# Matching a wanted gap between filled and empty levels within point defects in crystals that contain titanium: a computational search

This search covers 11 point defects in crystals that contain titanium and targets a gap between filled and empty levels of 1.26 eV within 0.09 eV. The gap between filled and empty levels is calculated for each candidate in turn, with r2SCAN+D3(BJ) in the unnamed code. Earlier calculations provide the following distances to the site's neighbours for the candidates.

| candidate | crystal structure | defect | mean distance to neighbours (Å) |
|---|---|---|---|
| SrCaTi2O6 | I-42m | Na-doped, cell of 40 atoms | 2.7468 |
| TiPBr | P3m1 | Ge-doped, cell of 27 atoms | 2.5686 |
| Ti4Bi2O11 | C2/m | Se-doped, cell of 34 atoms | 2.4860 |
| TiSe5 | Cmcm | 3.33% Te | 2.7098 |
| TiSnSeS3 | P3m1 | Zr-doped, cell of 36 atoms | 2.6115 |
| TiSiO4 | P2_1 | 4.17% N | 1.7942 |
| Ti4AlN3 | P6_3/mmc | 16.7% C | 2.1182 |
| Sr2TiO4 | I4/mmm | W-doped, cell of 63 atoms | 1.9396 |
| Zr3TiO8 | I-42m | Hf-doped, cell of 48 atoms | 2.0383 |
| CaTiO3 | Pnma | V-doped, cell of 40 atoms | 1.9283 |
| BaTiO3 | P4mm | Sc-doped, cell of 40 atoms | 2.1031 |

Since earlier results for point defects in crystals that contain titanium mostly pair a larger distance to the site's neighbours with a smaller gap between filled and empty levels, we choose candidates accordingly. The first result, for W-doped Sr2TiO4, is 0.12 eV. Since the value falls short, we try TiSiO4 with 4.17% N, whose distance to the site's neighbours is smaller at 1.7942 Å. It gives 1.29 eV. This crystal fits the search, and no further candidates need to be checked.